## Control of the pressure to set the lattice parameter c of Cu2PBr (P-6m2)

Objective: the pressure at which Cu2PBr (P-6m2) has a lattice parameter c of 16.991 Å, to within 0.050 Å. Method: PBE+D3(BJ) as implemented in GPAW. Calculations are available only at the following settings: 0, 2, 4 and 6 GPa.

The search starts at 0 GPa, giving 18.032 Å.

The current value is too high. Since pressure usually shortens the lattice parameters, the next run uses 4 GPa and gives 17.155 Å.

Since the previous step was too small, the next setting is 6 GPa, with 16.881 Å.

The search terminates with no qualifying setting. Between the neighbouring settings 4 GPa and 6 GPa the result crosses the target of 16.991 Å, but both values miss it by more than the tolerance. 6 GPa comes closest with 16.881 Å, and linear interpolation locates the target at roughly 5.2 GPa.